### Finding a crystal with a given band gap among crystals of four elements

Let us find, among 16 crystals of four elements, one whose band gap is 2.4 eV within 0.1 eV. We calculate the candidates one by one with HSE06 in VASP 6.6.1. A relaxation with LDA provided the crystal structures for these calculations. The candidates and their known mean atomic mass are as follows.

```
candidate	structure	mean atomic mass (u)
AlCdS2Cl	P2/m	47.79
Sc2AlGaO6	R3	28.26
Zn2Cd2Te3Se	R3m	102.17
Al3In3As5P	P3m1	69.25
GaInAsP	R3m	72.61
Ca4SiI2Br2	P-42m	66.89
Ga3B3Sb5As	Cm	77.11
HfTiPb2O6	I4/m	73.68
Cs2LiSbCl6	P4/mmm	60.72
GeBiSbTe4	I-4m2	130.54
YScAlN3	P3m1	33.81
Na2Cu2TeSe	P4mm	63.27
Mg3ZnCd4S8	Pm	52.78
BaCaTi2O6	P4/mmm	36.91
Al6Sb2As3P	Pmm2	55.10
SiGeSn2O8	Immm	38.84
```

To choose the next candidate, we use a trend from earlier results for crystals of four elements: where the mean atomic mass is higher, the band gap is mostly smaller. As a first try we take Na2Cu2TeSe. The calculated band gap is 1.4 eV. This is too low, so a crystal with a lower mean atomic mass is chosen next: AlCdS2Cl, with a mean atomic mass of 47.79 u. It gives 2.5 eV. So this crystal is the one we were looking for.